Using PBEsol+rVV10 in Quantum ESPRESSO, we work through 12 crystals of two elements, one at a time, in search of a density of 7.0 g/cm³ within 0.5 g/cm³. Each candidate comes with a known mean atomic mass, collected in the table below.

```json
[
  {"candidate": "CuPd", "structure": "R-3m", "mean atomic mass (u)": 85.0},
  {"candidate": "LiF", "structure": "rock salt", "mean atomic mass (u)": 13.0},
  {"candidate": "MgS", "structure": "rock salt", "mean atomic mass (u)": 28.2},
  {"candidate": "TiNi", "structure": "CsCl type", "mean atomic mass (u)": 53.3},
  {"candidate": "TiAu", "structure": "CsCl type", "mean atomic mass (u)": 122.4},
  {"candidate": "TiMo", "structure": "Cmmm", "mean atomic mass (u)": 71.9},
  {"candidate": "MgS", "structure": "zinc blende", "mean atomic mass (u)": 28.2},
  {"candidate": "HfC", "structure": "rock salt", "mean atomic mass (u)": 95.3},
  {"candidate": "SnO", "structure": "P4/nmm", "mean atomic mass (u)": 67.4},
  {"candidate": "PdPt", "structure": "R-3m", "mean atomic mass (u)": 150.8},
  {"candidate": "AgAu", "structure": "WC type", "mean atomic mass (u)": 152.4},
  {"candidate": "MoGe2", "structure": "I4/mmm", "mean atomic mass (u)": 80.4}
]
```

For crystals of two elements, earlier results link a higher mean atomic mass to a mostly higher density, and the search relies on this link. The first candidate is PdPt, and its density comes out as 17.4 g/cm³. This is too high, so we turn to a crystal with a lower mean atomic mass: TiNi, with 53.3 u, which gives 6.9 g/cm³. The value lies within the tolerance, so this is the crystal in question and no further candidates need checking.